## Finding the strain along [100] under uniaxial stress that gives PdPt3 (Cmmm) a chosen uniaxial stress

In this part I wanted to find out at which strain along [100] under uniaxial stress the uniaxial stress of PdPt3 (Cmmm) reaches -1.0 GPa, within 0.2 GPa. To answer this I ran calculations with EAM in LAMMPS. I could only run the calculations at -1, -0.5, +0.5 and +1 %.

I started at -1 % and got -2.0 GPa. The value so far was too low. Since more stretching needs more tensile stress, I moved to -0.5 %, which gave -1.0 GPa. Since this lies within the tolerance, I took it as the final result and stopped.